Among 14 films with (0001) faces, we seek one whose surface energy is 0.41 J/m², to within 0.10 J/m². Runs in UPET with PET-OMAD-S give the surface energy candidate by candidate.

Earlier calculations supply the mean nearest-neighbour distances listed here for all candidates.

\begin{tabular}{lrrr}
\hline
candidate & crystal structure & film & mean nearest-neighbour distance (Å) \\
\hline
Si3N4(0001) & P6\_3/m & 7.3 Å & 1.68 \\
Mn3Ir(0001) & P6\_3/mmc & 8.0 Å & 2.35 \\
ZnAlGa(0001) & R-3m & 6.9 Å & 2.54 \\
InAuSn(0001) & R-3m & 15.3 Å & 2.84 \\
Ru3W(0001) & P6\_3/mmc & 4.3 Å & 2.51 \\
Rb3Sb(0001) & P6\_3/mmc & 11.1 Å & 3.68 \\
ScSn3(0001) & P6\_3/mmc & 8.4 Å & 3.05 \\
WSn2(0001) & P6\_222 & 15.0 Å & 2.79 \\
Ti(0001) & hcp & 6.9 Å & 2.77 \\
Ti3Ga(0001) & P6\_3/mmc & 16.1 Å & 2.74 \\
Al3Cu2(0001) & P-3m1 & 20.2 Å & 2.47 \\
Sb(0001) & R-3m & 3.7 Å & 2.92 \\
In3Ni2(0001) & P-3m1 & 10.7 Å & 2.62 \\
Hf3Sb(0001) & P6\_3/mmc & 7.7 Å & 3.04 \\
\hline
\end{tabular}

Earlier results for films with (0001) faces show a trend: as the mean nearest-neighbour distance grows, the surface energy mostly falls. This trend steers the choice of the next candidate.

We start with Ru3W(0001). Its surface energy comes out as 2.61 J/m². Since the value is too high, we choose Rb3Sb(0001), whose mean nearest-neighbour distance is larger at 3.68 Å. Its result is 0.15 J/m². The result falls short of the target. We move to a smaller mean nearest-neighbour distance and pick ScSn3(0001) (3.05 Å), which gives 0.37 J/m². That is within the tolerance, so this crystal is the one sought. The search stops here.